Which of 13 crystals of space group P3m1 has a density of 7.006 g/cm³, within 0.200 g/cm³? The density is calculated for one candidate at a time, with PBE in the unnamed plane-wave code.

The table below gives the known mean atomic mass of every candidate.

| candidate | mean atomic mass (u) |
|---|---|
| Nb2PtSe5 | 96.97 |
| Ga4AsP3 | 55.84 |
| Cd3Se2S | 87.87 |
| Si4C3 | 21.20 |
| Si3Sb2Te | 75.90 |
| Fe5Pt | 79.05 |
| Al3N | 23.74 |
| KH5 | 7.36 |
| WCl | 109.65 |
| MgZn5O6 | 37.27 |
| ScAl2N3 | 23.49 |
| Zn4SeS3 | 54.58 |
| Al4BSbP2 | 37.81 |

In crystals of space group P3m1, the mean atomic mass and the density mostly rise together, as earlier results show. Those with a higher mean atomic mass thus tend to have a higher density. This guided the search.

The search starts with Al3N. The result is 2.759 g/cm³. This is too low. A crystal with a higher mean atomic mass is next. This is Si3Sb2Te, with a mean atomic mass of 75.90 u. It gives 4.521 g/cm³. The result is too low. The next crystal, WCl, has a higher mean atomic mass of 109.65 u. It yields 8.395 g/cm³. From the last two results, a linear estimate gives a mean atomic mass of about 97.55 u. The next candidate is Nb2PtSe5, with 96.97 u. It gives 7.038 g/cm³. This is the crystal that was looked for. No further crystals were checked.